I sought the strain along a shortest lattice vector under uniaxial stress at which the minimum direct gap of AgBiCl4 (single layer) comes to 1.52 eV with a tolerance of 0.01 eV, running PBEsol calculations in Quantum ESPRESSO 7.5 at several settings. Calculations are available only at the following settings: 0, +1, +2 and +4 %.

The run at 0 %, with which I began, gives 1.63 eV.

I began at one end of the range of settings, and the result there was too high. All remaining candidates lie on the opposite side, so the second run uses +1 %. It gives 1.57 eV.

A straight line through the last two runs reaches the target at about +1.8 %. The nearest available setting is +2 %, and there I obtain 1.52 eV.

The result falls within the tolerance, and three runs were enough to reach it.

I summarise the runs of this section in the table below, keeping the order in which they were done.

| strain (%) | minimum direct gap (eV) |
|---|---|
| 0 | 1.63 |
| 1 | 1.57 |
| 2 | 1.52 |